Which of 12 crystals of four elements has a minimum direct gap of 5.378 eV, within 0.090 eV? The minimum direct gap is calculated for one candidate at a time with r2SCAN in VASP.

Each candidate's mean atomic mass is available in advance, as listed here.

```
candidate             mean atomic mass (u)
BaCa2Ti3O9 (Cmmm)                     33.7
VCu3Se2S2 (Cmm2)                      58.0
Al2GaP2N (P3m1)                       33.3
Cs2NiBrCl5 (I4mm)                     64.6
MgCd3TeSe3 (P3m1)                     90.8
ZnCd3SeS3 (R3m)                       72.2
MgSnBiP (I2_12_12_1)                  95.7
Mg2ZrSiO6 (R3)                        26.4
Al2InSbAs2 (Imm2)                     73.4
AlIn3AsP3 (Cm)                        67.4
CuCSN (P6_3mc)                        30.4
Cd4TeSeS2 (Cm)                        90.0
```

The choice follows a trend seen in earlier results for crystals of four elements: where the mean atomic mass is higher, the minimum direct gap is mostly smaller.

1. The first candidate is Cs2NiBrCl5, with a calculated minimum direct gap of 0.741 eV.
2. The value is below the target, so Mg2ZrSiO6 comes next. Its mean atomic mass, 26.4 u, is lower, and its result is 5.342 eV.

The target value 5.378 eV is met by this crystal, and the search stops.